This search looks for the pressure at which Mg2SiSnN4 (C2) has a lattice parameter a of 9.915 Å, within 0.010 Å. Each run uses MACE-MPA-0+D3(BJ) in MACE. Runs are available only at 0, 4, 8, 12 and 16 GPa.

The first run, at 0 GPa, gives 10.144 Å. So far the result is too high. Because pressure usually shortens the lattice parameters, the search moved to 8 GPa. That run gave 9.980 Å. A straight line through the last two runs reaches the target at about 11.2 GPa. The nearest available setting is 12 GPa. It gives 9.911 Å. This value lies close enough to the target of 9.915 Å. The search is complete.